Calculations with PET-OMAD-S in UPET are used to search 11 crystals that contain boron for one with a maximum zone-centre phonon frequency without LO shift of 926 cm⁻¹, within 20 cm⁻¹. Only one candidate is calculated at a time.

The following values of the mean nearest-neighbour distance are available from earlier calculations.

| candidate | mean nearest-neighbour distance (Å) |
|---|---|
| Ga3B2Sb2P3 (R3m) | 2.2407 |
| In2BSb2P (I-4m2) | 2.4508 |
| Al6GaBN8 (P-42m) | 1.8101 |
| Sc6CdB2Sb (P4/mmm) | 2.4909 |
| AlBPN (P3m1) | 1.7684 |
| Cd3Sn3B2C2 (P-6m2) | 2.2992 |
| GaIn2BAs4 (I-4) | 2.2825 |
| CaB6 (Pm-3m) | 1.8597 |
| Sc6InB2Sb (P4/mmm) | 2.4867 |
| In2B5P7 (R3m) | 2.0506 |
| Ga5BSb2N4 (P3m1) | 1.9708 |

Earlier results for crystals that contain boron show a tendency for a larger mean nearest-neighbour distance to go with a lower maximum zone-centre phonon frequency without LO shift, and this tendency guides the search. A first calculation is made for In2BSb2P, giving 481 cm⁻¹. This is too low, so a crystal with a smaller mean nearest-neighbour distance is taken next: Ga5BSb2N4, whose mean nearest-neighbour distance is 1.9708 Å. It gives 975 cm⁻¹. A straight-line estimate gives a mean nearest-neighbour distance of approximately 2.0184 Å for the target. Of the candidates left, In2B5P7 lies nearest, at 2.0506 Å, and a value of 790 cm⁻¹ is found. On the basis of the results obtained and the rule used to guide the search, the required crystal is expected to have a mean nearest-neighbour distance between 1.9708 Å and 2.0506 Å. None of the candidates not yet calculated falls within this interval. The closest value found is that of Ga5BSb2N4, 975 cm⁻¹, and the search is therefore ended after three runs.